The question considered here is the biaxial strain in the (0001) plane at which KNbSe2 (P6_3/mmc) attains a density of 5.274 g/cm³, with a tolerance of 0.010 g/cm³. Calculations with PBE, carried out in GPAW 26.7.0, are used to answer it. Calculations are available only at -3, -2, -1 and 0 %.

The first run, at 0 %, gives 5.199 g/cm³. The value obtained so far is too low. Since stretching a crystal usually lowers its density, the next setting is -2 %, which gives 5.363 g/cm³. The last two results, joined by a straight line, point to about -0.9 %. The nearest available setting is used, at -1 %, and gives 5.280 g/cm³. This lies within the tolerance, and no further runs are required.